We search 8 films that contain sulfur for one with an ionisation energy of 5.809 eV within 0.050 eV, calculating ionisation energy with PBE in VASP 6.6.1 for one candidate at a time. The mean nearest-neighbour distance of the candidates, known from previous calculations, is listed below.

```
candidate         crystal structure                   film  mean nearest-neighbour distance (Å)
Al2SeS(100)                  Pmn2_1                  3.7 Å                                 2.29
Cd2TeS(110)                       –  9 Å, S at the surface                                 2.62
CdHg2S3(11-20)                 P3m1                  6.3 Å                                 2.52
Mg2ZnTe2S(11-20)               P3m1                  4.3 Å                                 2.51
Ag2SO4(001)                    Fddd                  9.2 Å                                 1.73
Cd2HgSeS2(11-20)               P3m1                  4.3 Å                                 2.51
SnS(110)                  rock salt                  8.1 Å                                 2.66
BaS(001)                  rock salt                  9.6 Å                                 3.16
```

The selection is guided by earlier results for films that contain sulfur: in these, the ionisation energy mostly falls as the mean nearest-neighbour distance rises.

The first candidate, CdHg2S3(11-20), gives an ionisation energy of 5.701 eV.

The last value lies below the target. Moving to a smaller mean nearest-neighbour distance, Mg2ZnTe2S(11-20) (2.51 Å) is calculated, and 5.804 eV is obtained.

The crystal therefore matches the target of 5.809 eV within tolerance, after two runs.